**Finding the biaxial strain in the (0001) plane that gives Si2Ge2Sn (R3m) a target mean nearest-neighbour distance**

The task is to find the biaxial strain in the (0001) plane at which Si2Ge2Sn (R3m) has a mean nearest-neighbour distance of 2.4934 Å, to within 0.0010 Å. The calculations use GFN1-xTB in tblite 0.8.0. The available settings are -3.6, -2.4, -1.2 and 0 %, and no others can be used for a run.

The starting run at -3.6 % comes out at 2.4705 Å. The current value is too low, and since stretching a crystal usually moves its atoms apart, we choose -1.2 % for the next run. It yields 2.4866 Å. The linear estimate from the two latest results is about -0.2 %. The closest setting to that is 0 %, which gives 2.4941 Å. This is close enough to 2.4934 Å, so the search is complete after three runs.